Using PET-OMat-S in UPET 0.3.1, we look for the strain along [1-100] under uniaxial stress that brings the uniaxial stress of LaNi3 (R-3m) to 1.060 GPa, within 0.200 GPa. Runs are available at -2, -1, +1 and +2 % and at no other setting, so the answer must be one of these.

A first calculation at -1 % gives -1.087 GPa. The value so far is too low. Since more stretching needs more tensile stress, we move to +1 %, which gives 1.003 GPa. The result matches 1.060 GPa within the tolerance, which ends the search.